A screen of crystals that contain gallium by minimum direct gap

Among 13 crystals that contain gallium, we look for one with a minimum direct gap of 1.565 eV, within 0.100 eV, calculating each candidate separately with PBEsol in SIESTA 5.4.2. The volume per atom of each candidate is known from earlier calculations and is listed below.

| candidate | structure | volume per atom (Å³) |
|---|---|---|
| AlGa2As3 | P3m1 | 23.278 |
| Sc2GaInO6 | R3 | 11.460 |
| GaInO3 | C2/m | 12.576 |
| BeGaAgS3 | P-1 | 19.473 |
| LiGaSiSe4 | I-4 | 24.495 |
| GaInAsP | P3m1 | 24.512 |
| ScGa4InN6 | P3m1 | 12.686 |
| Al2GaN3 | P3m1 | 10.863 |
| MgGa4CdO8 | F-43m | 11.152 |
| GaAlP2 | P-4m2 | 20.608 |
| LiGaO2 | R-3m | 9.006 |
| AlGa3P3N | Pmm2 | 17.707 |
| GaInAg2Te4 | I-4 | 31.645 |

Earlier results indicate that, for crystals that contain gallium, the minimum direct gap is mostly smaller where the volume per atom is larger. The choice of candidates follows this pattern.

For LiGaO2, the first candidate, the calculated minimum direct gap is 4.004 eV.

This is too high, so a crystal with a larger volume per atom is tried next: AlGa2As3, whose volume per atom is 23.278 Å³. It gives 0.688 eV.

A linear estimate from the last two results places the target near a volume per atom of 19.503 Å³. The closest remaining candidate is BeGaAgS3 (19.473 Å³), which yields 2.108 eV.

A linear estimate based on the last two results points to a volume per atom of about 20.928 Å³, and GaAlP2, the nearest remaining candidate at 20.608 Å³, yields 1.587 eV.

The result is close enough to 1.565 eV, so this crystal is the one the search was looking for.